## The minimum optical phonon frequency of crystals that contain copper: looking for a match

The task is to find, among 13 crystals that contain copper, a crystal with a minimum optical phonon frequency of 35.85 cm⁻¹ give or take 3.00 cm⁻¹. We work through the candidates one by one, using LDA in CP2K.

Earlier calculations provide the volume per atom of every candidate, as listed here.

| candidate | structure | volume per atom (Å³) |
|---|---|---|
| CuBiSbCl | P3m1 | 28.44 |
| AlCuTe2 | P3m1 | 26.64 |
| ZnCu2GeTe4 | I-42m | 26.28 |
| GaCuSe2 | I-42d | 21.10 |
| Cu2HgGeTe4 | I-42m | 27.65 |
| Cu2ZnSnS4 | I-42m | 18.88 |
| GaCuO2 | P4mm | 11.58 |
| CuSe | P4/nmm | 17.91 |
| KCuH3 | cubic perovskite | 9.39 |
| AlCu2Sn3 | Fmm2 | 18.36 |
| ZnCu2GeSe4 | I-42m | 20.95 |
| GaInCu2O4 | P-3m1 | 12.07 |
| ZnGaCuSe3 | Cm | 21.38 |

For crystals that contain copper, earlier results point to an opposite trend: a larger volume per atom mostly means a lower minimum optical phonon frequency. That trend guides our choice.

Starting with GaCuSe2, we find a minimum optical phonon frequency of 67.98 cm⁻¹. Too high. The next candidate should have a larger volume per atom, so we pick ZnCu2GeTe4, with 26.28 Å³, and get 53.75 cm⁻¹. That is too high, so next we take a crystal with a larger volume per atom: CuBiSbCl, whose volume per atom is 28.44 Å³. It gives 26.58 cm⁻¹. From a straight line through the previous two results, the target should sit at a volume per atom near 27.70 Å³. The best match left is Cu2HgGeTe4, whose volume per atom is 27.65 Å³, and it gives 38.58 cm⁻¹. This crystal matches the target of 35.85 cm⁻¹, so the search ends after four runs.